### Finding the biaxial strain in the (010) plane that gives Si3Ge2SnN8 (Pm) its wanted minimum direct gap

For Si3Ge2SnN8 (Pm), we search for the biaxial strain in the (010) plane that brings the minimum direct gap to 3.96 eV, within 0.04 eV. Each run uses HSE06@PBE in GPAW 26.7.0. We use crystal structures that PBE relaxed beforehand. Only the settings -2.4, -1.2, 0, +1.2 and +2.4 % are available for a run, and the search stays within them.

Starting at 0 %, we find 3.73 eV. We need a second point, because the value is too low and one run does not show the way. At −1.2 % we get 3.88 eV.

From a straight line through the last two points, the target lies at about −1.8 %. The nearest setting, −2.4 %, gives 3.97 eV. With this value inside the tolerance, no further run is needed.

The next table sums up the runs in the order in which the text describes them.

| strain (%) | minimum direct gap (eV) |
|---|---|
| 0 | 3.73 |
| −1.2 | 3.88 |
| −2.4 | 3.97 |